# Target band gap among crystals of space group Cm

Which of 11 crystals of space group Cm has a band gap of 3.026 eV, within 0.100 eV? Candidates were calculated one at a time with r2SCAN in GPAW 26.7.0.

The candidates, with their formation energy from earlier calculations, were as follows.

```
candidate       formation energy (eV/atom)
In4AsP3                              -0.38
In3AsPN                              -0.19
Pb4IBr7                              -1.14
BaMgI2F2                             -2.82
LuNb2AlO8                            -3.17
Al2SiGeO7                            -2.73
AlGa3In2Sb3As3                       -0.31
Al2Ga2SbAs2P                         -0.44
Si5Sn3                                0.22
Sn2Sb2Se5                            -0.30
Cd4Te3Se                             -0.60
```

Previous results for crystals of space group Cm indicated that the band gap mostly fell as the formation energy rose, those with a higher formation energy having a smaller band gap. The search followed this.

1. The calculation for In4AsP3, taken first, gave 0.796 eV.
2. Too low, so the search moved to a lower formation energy, choosing BaMgI2F2 at -2.82 eV/atom. It gave 3.023 eV.

This was the crystal that was sought, and the search stopped after two runs.